We sought the pressure at which the density of CaSnO3 (R-3) reached 5.357 g/cm³ to within 0.020 g/cm³, using rigid-ion Morse calculations in LAMMPS. The available runs covered 0, 3, 6, 9 and 12 GPa and no other settings.

A first run at 0 GPa gave 5.135 g/cm³. So far the value had been too low. As pressure raises the density, the search continued at 6 GPa, where the result was 5.343 g/cm³. This was within the tolerance, and the search ended after two runs.